## The pressure at which Ag (hcp) reaches a target Drude plasma energy

The Drude plasma energy of Ag (hcp) is calculated at several values of pressure with r2SCAN in the unnamed plane-wave code, until it reaches 9.373 eV to within 0.006 eV. Results can only be obtained for 0, 1.5, 3 and 4.5 GPa.

A first run at 0 GPa yields 9.278 eV.
A value below the target from the first run, taken at an end of the range, leaves only one direction open. Next in that direction is 1.5 GPa, with a result of 9.328 eV.
A straight line through the last two runs reaches the target at about 2.9 GPa. The nearest available setting is 3 GPa, which gives 9.373 eV.
This meets the target within the tolerance, so the search is complete after three runs.

The runs discussed, in the order in which they were done:

| pressure (GPa) | Drude plasma energy (eV) |
|---|---|
| 0 | 9.278 |
| 1.5 | 9.328 |
| 3 | 9.373 |